Calculations with PBE0 in VASP were made one candidate at a time to find which of 10 crystals that contain oxygen had a band gap of 1.84 eV, with a tolerance of 0.20 eV. The calculations started from structures that had already been relaxed with PBE+D3(BJ).

The mean atomic mass of each candidate was already known and is listed in the following table.

```
candidate          mean atomic mass (u)
Mg3H4O5 (P-3m1)                    13.1
ZnO (P4_2/mnm)                     40.7
ZnO (zinc blende)                  40.7
LiHO (R3m)                          8.0
Sn2CO2 (I-4m2)                     56.3
ZrGePb2O6 (Pmm2)                   67.4
HgO (P3_221)                      108.3
Ge2CO2 (I-4m2)                     37.9
AlHO2 (Pnnm)                       15.0
ZnO (wurtzite)                     40.7
```

Earlier results for crystals that contain oxygen had shown that those with a higher mean atomic mass mostly had a smaller band gap, and this guided the choice.

A first calculation, for Ge2CO2, gave a band gap of 3.55 eV. The result exceeded the target, and a candidate with a higher mean atomic mass was chosen, Sn2CO2 at 56.3 u. This gave 1.91 eV. This crystal was therefore the one sought, and the search ended after two runs.